### Finding the pressure that gives RbNaO (P4/nmm) a chosen lattice parameter a

What pressure gives RbNaO (P4/nmm) a lattice parameter a of 4.43 Å, within 0.02 Å? PBEsol calculations in Quantum ESPRESSO provide the answer. Calculations are available only at 0, 1.5, 3 and 6 GPa.

The first run, at 0 GPa, gives 4.57 Å. The value so far is too high. Since pressure usually shortens the lattice parameters, the next setting is 1.5 GPa, which gives 4.42 Å. This is within the tolerance, so the search ends after two runs. Between the runs, exactly 4.43 Å corresponds to about 1.40 GPa.